## Memo: thickness of a film with (10-10) faces needed to reach a target ionisation energy for CsTlI2 (P-3m1)

This memo reports a search for the thickness of a film with (10-10) faces at which CsTlI2 (P-3m1) has an ionisation energy of 5.521 eV, to within 0.002 eV. All runs use PBE in GPAW. Runs are available only at 4.5, 9, 13.5 and 18 Å.

Starting at 13.5 Å yields 5.526 eV. Too high. With only one point the direction is unclear, so 18 Å was tried next, giving 5.528 eV.

Going the other way, a run at 9 Å gives 5.521 eV. That is within tolerance of the target, so the search stops here.